Which of the 11 films with (010) faces has an ionisation energy of 5.1 eV, within 0.1 eV? To answer this, candidates were calculated one after another with HSE06 in VASP. Structural relaxation had been performed separately, using PBE, before the properties were calculated.

The table below gives the band gap of every candidate as known from previous calculations.

```
candidate	crystal structure	film	band gap (eV)
AlGa2SbAs2(010)	Cm	4.2 Å	2.237
Mg2TeS(010)	Cm	6.5 Å	3.253
Mg2ZnCdO4(010)	Cm	6.7 Å	3.213
Al2Ga2InAs5(010)	Cm	4.1 Å	2.393
GeSnN2(010)	Ima2	7.8 Å	1.972
Ge2N2O(010)	Cmc2_1	8.8 Å	2.945
SiGe3Sn2(010)	Cm	6.4 Å, H-capped	1.905
Mg3ZnO4(010)	C2/m	7.6 Å	2.738
YScInN3(010)	–	7 Å, Y at the surface	2.284
Si2TeC2O7(010)	–	8 Å, Te at the surface	2.569
KScBr4(010)	Cmmm	15.9 Å	3.614
```

In previous work on films with (010) faces, crystals with a larger band gap were found for the most part to have a higher ionisation energy. This observation informed the order in which candidates were examined.

1. The search started with KScBr4(010), yielding 7.5 eV.
2. With the result above the target, the search moved to AlGa2SbAs2(010), whose band gap is smaller at 2.237 eV, and obtained 5.6 eV.
3. Since the value was too high, GeSnN2(010) was calculated next, its band gap of 1.972 eV being smaller. The result was 5.1 eV.

As the value lies within the tolerance, this is the crystal sought, found after three runs.